Using PBE in CP2K 2026.2, I calculated the degree of spin polarisation near the Fermi level for one candidate at a time, to find which of 11 crystals of space group P2/m reaches 20.5 % within 2.0 %. The crystal structures had been relaxed beforehand with PBEsol. Below is the mean atomic mass of every candidate, which did not need to be calculated:

| candidate | mean atomic mass (u) |
|---|---|
| TiCrAgS4 | 48 |
| MnFe4Pt5 | 125 |
| MnFeB8 | 20 |
| VPtTe4 | 126 |
| CaTiCd4Sb4 | 102 |
| MnCoSb4 | 100 |
| FeNiP4 | 40 |
| Co2PtRh | 104 |
| MnCrB8 | 19 |
| ZrTi2VN4 | 37 |
| Fe4Ni5Pt | 71 |

To choose the next candidate, I relied on earlier results for crystals of space group P2/m: those with a higher mean atomic mass mostly show a higher degree of spin polarisation near the Fermi level.

Starting with CaTiCd4Sb4, I obtained a degree of spin polarisation near the Fermi level of 76.5 %. As the value was too high, I moved to MnFeB8, whose mean atomic mass of 20 u is lower. It gave 12.1 %. From a linear estimate through the last two results, a mean atomic mass of about 31 u would be needed. The nearest candidate left was ZrTi2VN4, at 37 u, giving 4.3 %. This went against the rule of thumb: with ZrTi2VN4, the value moved further from the target. Evidently the mean atomic mass is not the only factor, and I continued. To bring the value up, the next crystal needed a higher mean atomic mass. I took Fe4Ni5Pt, with 71 u, and the result was 50.2 %. A linear estimate from the last two results gives a mean atomic mass of about 49 u. The closest remaining candidate is TiCrAgS4, with 48 u, which gave 19.8 %. This is the crystal I was looking for, so the search ends here.